The task is to find a crystal with a density of states near the Fermi level of 0.19 states/eV per atom, within 0.02 states/eV per atom, among 8 crystals that contain antimony. Each candidate is calculated separately with rev-vdW-DF2 in VASP 6.6.1. The calculations start from structures relaxed with another method, PBE+D3(BJ). The candidates and their known mean atomic masses appear in the table.

```
candidate   structure  mean atomic mass (u)
CuSbSe2          Immm                  85.8
TaSbP2I2        P-6m2                 103.1
TaSbAs2I2       P-6m2                 117.7
AgSbBr2F2        P4mm                  71.2
BiSbAs2Cl2      P-6m2                  91.9
TaSbI            P3m1                 143.2
TaBi2SbI2       P-6m2                 162.4
CuSbSe2          P4mm                  85.8
```

In earlier results for crystals that contain antimony, the mean atomic mass and the density of states near the Fermi level mostly rise together, so a higher mean atomic mass points to a higher density of states near the Fermi level. This rule informs the choice. Starting with BiSbAs2Cl2, we obtain 0.53 states/eV per atom. The result exceeds the target. We therefore turn to AgSbBr2F2, whose mean atomic mass of 71.2 u is lower. Its value is 0.09 states/eV per atom. Too low a result points to a crystal with a higher mean atomic mass. The choice is CuSbSe2 (Immm), with 85.8 u. It yields 0.19 states/eV per atom. This meets the target of 0.19 states/eV per atom within the tolerance. The crystal sought has been found after three runs.